The aim is to find, among 8 crystals of space group P3m1 that contain phosphorus, one with a minimum direct gap of 1.13 eV, to within 0.05 eV. Candidates are calculated one after another with WC, using FLEUR. All structures used here come from an earlier relaxation with PBE. The mean atomic mass of each candidate is already known and is listed below.

```
candidate   mean atomic mass (u)
AlIn2P3                     58.3
Ga5InAs3P3                  65.1
B2PN                        16.7
AlInAsP                     61.9
Al2GaAs2P                   50.8
Al2GaP3                     36.1
Al2AsP                      40.0
AlGa2AsP2                   50.5
```

For crystals of space group P3m1 that contain phosphorus, earlier results suggest that mean atomic mass and minimum direct gap move in opposite directions: a higher mean atomic mass usually means a smaller minimum direct gap. This is how the candidates are chosen.

The first candidate is Al2AsP, with a minimum direct gap of 1.79 eV. Since the value lies above the target, we take AlIn2P3, whose mean atomic mass is higher at 58.3 u. Its result is 0.95 eV. A straight line through the last two results puts the target at a mean atomic mass of about 54.4 u. Of the crystals left, Al2GaAs2P comes nearest, at 50.8 u, and gives 1.03 eV. The value falls short, so the next choice is AlGa2AsP2, with a lower mean atomic mass of 50.5 u. It comes out at 1.16 eV. So this crystal meets the target 1.13 eV, and no further candidates need to be checked.